This problem asks for the pressure that brings the mean nearest-neighbour distance of Sr2Hg2TeC (P-6) to 2.876 Å, within 0.001 Å. Each run is a PBE calculation in Quantum ESPRESSO. The settings for which runs can be made are limited to 0, 0.5, 1 and 1.5 GPa. Values between or beyond these cannot be calculated.

A first run is made at 0 GPa. It gives 2.905 Å. With the value too high, the choice of the next setting follows from physics: pressure usually brings the atoms closer together. The run at 0.5 GPa gives 2.894 Å. Drawing a straight line through the last two points puts the target near 1.32 GPa. The next run is therefore made at 1.5 GPa, the nearest available setting, and gives 2.875 Å. This lies within the tolerance of the target value, and no further runs are needed.